A series of EAM calculations with LAMMPS was used to identify the biaxial strain in the (10-10) plane at which the density of Zr (hcp) comes to 6.371 g/cm³, within 0.007 g/cm³. Calculations are available only at the following settings: 0, +1, +2 and +3 %.

We began at 0 %, which yields 6.473 g/cm³. Because stretching a crystal usually lowers its density, a value that is too high indicates on which side the target lies. The next run was therefore made at +1 % and yielded 6.416 g/cm³. A straight line through the last two runs reaches the target at about +1.8 %. The nearest available setting, +2 %, gives 6.369 g/cm³. With the target of 6.371 g/cm³ reproduced within the tolerance, the search is complete.

For reference, all calculations are collected below in the sequence in which they were carried out.

```
strain (%)  density (g/cm³)
0                     6.473
1                     6.416
2                     6.369
```